**Finding the biaxial strain in the (0001) plane that gives Al2Ga6AsP7 (P3m1) a chosen volume per atom**

At which biaxial strain in the (0001) plane does the volume per atom of Al2Ga6AsP7 (P3m1) reach 21.22 Å³, to within 0.04 Å³? We answer this with PET-OMat-S calculations in UPET. Only the settings 0, +0.75, +1.5 and +2.25 % are available for runs.

The first run, at +2.25 %, gives 22.01 Å³. The current result is too high. We know that stretching a crystal usually gives it more volume, so we move to +0.75 %, and the value there is 21.49 Å³. From the last two runs, a linear estimate places the target at about −0.03 %. At 0 %, the nearest available setting, we obtain 21.22 Å³. This result is close enough to 21.22 Å³, so we stop here.